I search 10 crystals of space group P3m1 for a maximum zone-centre phonon frequency without LO shift of 887 cm⁻¹ ± 20 cm⁻¹, calculating one candidate after another with PBEsol in GPAW 26.7.0. I start from the mean nearest-neighbour distances of the candidates, which earlier calculations provide:

| candidate | mean nearest-neighbour distance (Å) |
|---|---|
| AlInCO | 1.9929 |
| CdHgS2 | 2.5310 |
| Cd4SiGeO8 | 1.8847 |
| Al2AsP | 2.3972 |
| SiGe5 | 2.4313 |
| YScAlN3 | 2.2091 |
| NaLi5As2 | 2.6011 |
| MgZn2Se3 | 2.4577 |
| SrGaSnH | 2.1942 |
| InBSbN | 1.8894 |

Guide for the choice: in earlier results for crystals of space group P3m1, crystals with a larger mean nearest-neighbour distance have mostly had a lower maximum zone-centre phonon frequency without LO shift.

Starting with AlInCO, I obtain 621 cm⁻¹. The result is below the target. Next is Cd4SiGeO8, whose mean nearest-neighbour distance is smaller at 1.8847 Å. It gives 880 cm⁻¹. The result is close enough to 887 cm⁻¹. I take this crystal as the answer.